# The density of crystals of space group P-3m1: a search for a wanted value

We now ask which of 8 crystals of space group P-3m1 has a density of 5.859 g/cm³, within 0.090 g/cm³. The density is calculated with PBE in the unnamed plane-wave code, one candidate at a time. Each candidate comes with a known mean atomic mass, listed here.

| candidate | mean atomic mass (u) |
|---|---|
| La | 139 |
| Ge2Sb2Te | 103 |
| Ge5SnSe6 | 80 |
| Li2AlO2 | 15 |
| Si2Bi2Te | 120 |
| ZrBr5 | 82 |
| IrRu2 | 131 |
| Si2PbO3 | 52 |

To choose among the candidates, we use a trend seen in earlier results for crystals of space group P-3m1: those with a higher mean atomic mass mostly show a higher density. The first candidate is Si2Bi2Te, and its density comes out as 6.585 g/cm³. Since the value is too high, the next candidate should have a lower mean atomic mass. We take ZrBr5, with 82 u, which gives 4.285 g/cm³. A linear estimate gives a mean atomic mass of about 108 u. Among the remaining candidates, Ge2Sb2Te comes closest at 103 u. It gives 5.564 g/cm³. At this point the search has found no crystal that fits. The wanted mean atomic mass should lie between 103 u and 120 u, as the results and the guiding rule indicate, and no candidate left to try lies in that range. Across three runs, the closest value was 5.564 g/cm³, for Ge2Sb2Te.